Which of 15 crystals of three elements has an elastic constant C11 of 88.4 GPa, within 10.0 GPa? The elastic constant C11 is calculated for one candidate at a time with PBEsol in VASP.

Earlier calculations provide the volume per atom for every candidate. These values are collected below.

```
candidate              volume per atom (Å³)
ScNiBi (half-Heusler)                19.542
HfTiC2 (P4/nmm)                      11.153
CoPdO2 (R-3m)                        10.073
LiZnP (half-Heusler)                 15.243
In5Sb3P2 (R3m)                       30.794
LuAuSn (half-Heusler)                23.500
CdAuSn2 (P-3m1)                      24.461
CsSbF6 (R-3)                         18.279
Li7NbO6 (R3)                          9.152
NbCoPb (half-Heusler)                17.797
CaHg2Sb2 (P-3m1)                     28.277
LiMgBi (P4/nmm)                      22.660
In2SbN (P-4m2)                       23.654
HfGeN2 (P4/mmm)                      11.537
Sc4Al3Ru (Im-3m)                     18.022
```

For crystals of three elements, earlier results indicate that the elastic constant C11 is mostly lower when the volume per atom is larger. The search makes use of this.

1. The first candidate is CoPdO2, with an elastic constant C11 of 332.8 GPa.
2. Since the result is too high, the next candidate should have a larger volume per atom. We choose LuAuSn, with 23.500 Å³, and obtain 147.7 GPa.
3. The last two results define a straight line that reaches the target at a volume per atom of about 27.802 Å³. The nearest candidate still available is CaHg2Sb2, with 28.277 Å³, and its result is 70.0 GPa.
4. Because this is too low, the search moves to CdAuSn2, a crystal with a smaller volume per atom of 24.461 Å³. Its result is 86.0 GPa.

This value agrees with the target of 88.4 GPa within the tolerance, so this crystal is the one looked for.